## Control of lattice parameter a in ScAl2BiO6 (I-42m) by pressure

Calculations with PBEsol in VASP are used to find the pressure that brings the lattice parameter a of ScAl2BiO6 (I-42m) to 5.15 Å within 0.01 Å. Calculations are available only at the following settings: 0, 4, 8 and 16 GPa.

An initial run is made at 0 GPa and gives 5.19 Å. The value so far is too high. Since pressure usually shortens the lattice parameters, the next run uses 4 GPa, which gives 5.15 Å. The result is close enough to the target, and the search stops after two runs.